Here, 10 films that contain tin are candidates, and the task is to find one whose band gap is 0.4 eV, within 0.1 eV. Band gap is calculated for each in turn with PBEsol in GPAW 26.7.0.

From earlier calculations, the mean nearest-neighbour distance is known for every candidate:

```
candidate        crystal structure                    film  mean nearest-neighbour distance (Å)
In2Sn(010)                    C2/m                   8.4 Å                                3.197
InCuAgSn(11-20)               P3m1                   8.5 Å                                2.624
HfSnO4(010)                 P2_1/c                   4.8 Å                                1.979
CdNiSnPb(10-10)                  –  7 Å, Pb at the surface                                2.614
GeSnN2(010)                   Ima2                  11.5 Å                                1.930
GeSnTeSe(010)                   Cm                   8.4 Å                                2.697
Sn3Te2Se(11-20)              P-3m1                   8.7 Å                                2.862
MgSn2Br6(10-10)              P-31m                  12.3 Å                                2.714
CrW2Sn6(0001)                    –   7 Å, W at the surface                                2.805
SnSeS(110)                  I4_1md                   7.9 Å                                2.560
```

Earlier results for films that contain tin show that those with a larger mean nearest-neighbour distance mostly have a smaller band gap, and this guides the choice.

SnSeS(110) is the first candidate. Its band gap is 0.7 eV. Since the result is too high, GeSnTeSe(010) is chosen for its larger mean nearest-neighbour distance (2.697 Å). It gives 0.5 eV. Here the result falls within the tolerance, identifying this crystal as the one looked for.